## Screening crystals with the zinc-blende structure for a given band gap

Using VASP 6.6.1 with r2SCAN+rVV10, the band gap is calculated for candidates from 11 crystals with the zinc-blende structure, one at a time, until one reaches 1.64 eV within 0.20 eV. The candidates and their volume per atom, as obtained in earlier calculations, are tabulated below.

| candidate | volume per atom (Å³) |
|---|---|
| CdTe | 34.78 |
| InAs | 28.18 |
| HgTe | 36.06 |
| GaP | 20.09 |
| AlN | 10.38 |
| InP | 25.48 |
| ZnS | 19.36 |
| AlAs | 22.70 |
| NaI | 43.30 |
| BN | 5.88 |
| ZnSe | 22.51 |

In earlier work on crystals with the zinc-blende structure, those with a larger volume per atom were mostly found to have a smaller band gap. Candidates are picked with this in mind.

1. A first calculation, for InAs, returns 0.13 eV.
2. The value falls short of the target, so the next candidate should have a smaller volume per atom. ZnS, at 19.36 Å³, gives 2.72 eV.
3. A straight line through the two most recent results gives an estimated volume per atom of 23.04 Å³ for the target. AlAs, whose volume per atom of 22.70 Å³ is the nearest available, gives 1.74 eV.

This crystal is therefore the one being looked for.